**Finding the right pressure for a target lattice parameter c in BaTiCuO4 (I4mm)**

At which pressure does the lattice parameter c of BaTiCuO4 (I4mm) come to 12.388 Å, within 0.010 Å? I tried to answer this with PBEsol calculations in VASP. I could only run the calculations at 0, 2, 4, 6 and 8 GPa, so the answer has to come from those settings.

The first calculation, at 0 GPa, comes out at 12.669 Å.

So far the value was too high. It is well established that pressure usually shortens the lattice parameters, so the next setting to try was 4 GPa, and it gave 12.517 Å.

Drawing a straight line through the last two results, I expect the target near 7.4 GPa. I ran the closest available setting, 8 GPa, and got 12.385 Å.

That is close enough to the target of 12.388 Å, so the search ends after three runs.

Here is the full record of those runs, in the order they were made.

| pressure (GPa) | c (Å) |
|---|---|
| 0 | 12.669 |
| 4 | 12.517 |
| 8 | 12.385 |